We look for the strain along [001] under uniaxial stress that brings the mean nearest-neighbour distance of GaBi (zinc blende) to 2.7691 Å, within 0.0004 Å, calculating each setting with PBEsol in CP2K 2026.2. The settings available for the runs are -1.6, -0.8, 0, +0.8 and +1.6 %, and no others.

The first run, at +1.6 %, gives 2.7715 Å. The value so far is too high. Since stretching a crystal usually moves its atoms apart, we move to 0 %, which gives 2.7668 Å. A linear estimate based on the last two runs gives +0.78 %. Next is +0.8 %, the closest available setting, with a result of 2.7691 Å. That is within the tolerance, and the search ends after three runs.

The table below lists all runs described above, in the order in which they were made.

| strain (%) | mean nearest-neighbour distance (Å) |
|---|---|
| 1.6 | 2.7715 |
| 0 | 2.7668 |
| 0.8 | 2.7691 |